# Finding a crystal with a given change in volume per atom among point defects in crystals that contain gallium

We searched 14 point defects in crystals that contain gallium for one with a change in volume per atom of 0.7 %, within 0.1 %, computing the change in volume per atom of each candidate in turn with GFN1-xTB in tblite. The distance to the site's neighbours of every candidate is available from earlier calculations and is collected here.

| candidate | crystal structure | defect | mean distance to neighbours (Å) |
|---|---|---|---|
| AlGaInP3 | P3m1 | Zn-doped, cell of 24 atoms | 2.531 |
| GaIn6P7 | R3m | 16.7% Ge | 2.433 |
| AlGaIn3P5 | R3m | 16.7% Pb | 2.712 |
| Ga2In3As4P | R3m | Pb-doped, cell of 30 atoms | 2.695 |
| Al4GaP5 | Imm2 | Ge-doped, cell of 30 atoms | 2.516 |
| Al4Ga3As7 | R3m | Sn-doped, cell of 42 atoms | 2.687 |
| AlGaInAs3 | P3m1 | Hg-doped, cell of 24 atoms | 2.625 |
| GaInAsP | P3m1 | 25% Si | 2.538 |
| Ga5As2P3 | R3m | Si-doped, cell of 30 atoms | 2.337 |
| GaAlP2 | Pmc2_1 | Mg-doped, cell of 32 atoms | 2.500 |
| Al5Ga3As8 | P3m1 | Zn-doped, cell of 48 atoms | 2.544 |
| Al2Ga3As5 | Imm2 | Hg-doped, cell of 30 atoms | 2.691 |
| Ga4As3P | Cm | 12.5% Si | 2.373 |
| Al2GaBAs4 | Pm | Ge-doped, cell of 32 atoms | 2.608 |

The choice is guided by earlier results for point defects in crystals that contain gallium, in which a larger distance to the site's neighbours mostly came with a larger change in volume per atom.

The search began with Sn-doped Al4Ga3As7, with a result of 1.4 %. The result exceeds the target, so the next choice was Hg-doped AlGaInAs3, with its smaller distance to the site's neighbours of 2.625 Å. It gives 0.9 %. A straight line through the last two results puts the target at a distance to the site's neighbours of about 2.600 Å. Of the remaining candidates, Ge-doped Al2GaBAs4 (2.608 Å) comes nearest, and it gives 3.4 %. Against the rule of thumb, Ge-doped Al2GaBAs4 took the value further from the target, which shows that the distance to the site's neighbours alone does not decide the outcome. The search went on. Since the result is too high, we chose Ga4As3P with 12.5% Si, whose distance to the site's neighbours is smaller at 2.373 Å, and obtained 0.7 %. With this the target of 0.7 % is met within the tolerance, and this crystal is the answer.